Step by step: reaching a chosen mean nearest-neighbour distance in Zr3HfO8 (Amm2) by changing the biaxial strain in the (001) plane

Our question is simple to state: what biaxial strain in the (001) plane brings the mean nearest-neighbour distance of Zr3HfO8 (Amm2) to 2.085 Å, to within 0.001 Å? Calculations with SevenNet-0 in SevenNet will tell us. Runs are available at -3, -2, -1 and 0 % and at no other settings.

To begin, we try −2 %. The result is 2.068 Å. A value that is too low can be corrected with some basic physics: stretching a crystal usually moves its atoms apart. So we move to 0 %. This gives 2.084 Å. This lies within the tolerance, so we are done.